We calculate the maximum instantaneous d-shell moment of 9 crystals of two elements one after another, with PBEsol+DMFT in w2dynamics 1.1.5 on the bands of Quantum ESPRESSO 7.5, until one lands within 0.070 μB of 3.580 μB. These calculations use structures relaxed earlier with PBEsol. The calculations assume a paramagnet at 600 K.

The table lists the maximum lasting d-shell moment of every candidate, taken from earlier calculations.

| candidate | max. lasting moment of a d shell (μB) |
|---|---|
| MnGe2 (I4/mcm) | 1.15 |
| CoPt3 (Cu3Au type) | 1.67 |
| NiAu (R-3m) | 0.44 |
| MnN (I4/mmm) | 3.29 |
| NbS (NiAs type) | 0.14 |
| FeBi2 (I4/mcm) | 2.10 |
| MnS (wurtzite) | 4.46 |
| Fe2Se3 (R-3c) | 0.35 |
| CrB (I4_1/amd) | 0.16 |

For crystals of two elements, earlier results link a larger maximum lasting d-shell moment to a larger maximum instantaneous d-shell moment in most cases. The search uses this to pick candidates.

The first candidate is FeBi2, with a maximum instantaneous d-shell moment of 2.458 μB. The value is too low. Next comes MnN, with a larger maximum lasting d-shell moment of 3.29 μB, and it gives 3.540 μB. The value falls within the tolerance, which makes this the crystal the search looks for.